We want to find the pressure at which W4MoC5 (Cm) attains a mean nearest-neighbour distance of 2.1941 Å, to within 0.0020 Å. This is done with a series of calculations using r2SCAN in VASP 6.6.1. Runs can be made at 0, 5, 10 and 20 GPa, but not at values in between or beyond these.

At 0 GPa, the initial run gives a value of 2.1987 Å. The result up to this point is too high. It is known that pressure usually brings the atoms closer together, so the setting has to be shifted accordingly, and with 5 GPa the calculation gives 2.1898 Å. Although the target of 2.1941 Å lies between the results for 0 GPa and 5 GPa, which are neighbours among the available settings, neither result is within the tolerance, so no setting meets the requirement. The nearest is 5 GPa, giving 2.1898 Å. Interpolating linearly between the two suggests that the target would be reached at roughly 2.6 GPa.